This section describes a search: at which biaxial strain in the (11-20) plane does the volume per atom of InSb (wurtzite) come to 37.1 Å³, within 0.1 Å³? The calculations were done with rSCAN, using VASP. The choice is limited to 0, +1.2, +2.4 and +3.6 %. Runs at other settings are not possible.

Our starting point is +1.2 %, which gives 35.9 Å³.

The result so far is too low, and stretching a crystal usually gives it more volume. On that basis the search continues with +3.6 %, which returns 37.1 Å³. This meets the target of 37.1 Å³ within the tolerance, so no further runs are needed.